Here I looked for the biaxial strain in the (0001) plane that gives LuBO3 (R-3c) a mean nearest-neighbour distance of 1.551 Å, allowing a deviation of 0.001 Å. All runs used PBE+D3(BJ) in CP2K 2026.2. One thing to be aware of is that the setting cannot be varied freely. Runs are possible at -2, -1, 0, +1 and +2 % and at no other values.

I started at 0 %, which gives 1.560 Å.
The current result is too high, and stretching a crystal usually moves its atoms apart. Putting those two together, the next setting to try was -2 %. It gave 1.551 Å.
This is close enough to the target of 1.551 Å, and the search ends after two runs.